For Sr2TiRuO6 (P4/mmm), I searched for the biaxial strain in the (001) plane that sets its volume per atom to 12.329 Å³, within 0.020 Å³, using MACE-MPA-0 in MACE 0.3.16. Only the following settings could be computed: -0.8, 0, +0.8 and +1.6 %.

At 0 %, the result is 12.445 Å³.

So far the value was too high. It is well established that stretching a crystal usually gives it more volume, so the next setting to try was -0.8 %, and it gave 12.336 Å³.

That result lies within the tolerance, so two runs were all it took.